Selection of a crystal of prescribed density from crystals of space group P-3m1

Objective: one of 12 crystals of space group P-3m1 with a density of 4.8 g/cm³, to within 0.2 g/cm³. Method: PBE in the unnamed code, one candidate per run.

The candidates and their known mean atomic mass:

\begin{tabular}{lr}
\hline
candidate & mean atomic mass (u) \\
\hline
GeSb4Te7 & 121.1 \\
Zr2AlN3 & 41.9 \\
Ni2C3 & 30.7 \\
Si2Bi2Te & 120.3 \\
Ca3Cl2 & 38.2 \\
Hg2S3 & 99.5 \\
RbZrO2 & 52.2 \\
GaSe4 & 77.1 \\
Zn3Br2 & 71.2 \\
GaIr5 & 171.8 \\
CdPbO2 & 87.9 \\
Cd & 112.4 \\
\hline
\end{tabular}

Among crystals of space group P-3m1, previous calculations indicate that those with a higher mean atomic mass mostly have a higher density, which is used to select the next candidate.

The first calculation, for Cd, yields 8.1 g/cm³.

The next candidate, GaSe4, has a lower mean atomic mass of 77.1 u, chosen because the last result was too high. Its result is 4.7 g/cm³.

This is the crystal that was sought, and the search ends.